For Ge2SnSe3 (C2/m), we ask which pressure gives a lattice parameter b of 4.0231 Å, with a tolerance of 0.0060 Å, and answer it with PBE runs in the unnamed code. Runs can be performed at 0, 1.5, 3 and 6 GPa, but not at any intermediate setting.

A first run at 6 GPa gives 3.9689 Å. So far the value is too low. We know that pressure usually shortens the lattice parameters, so the search continues with 3 GPa and obtains 4.0254 Å. That result meets the target of 4.0231 Å within the tolerance, and we stop after two runs. Between the calculated points, a value of exactly 4.0231 Å corresponds to about 3.12 GPa.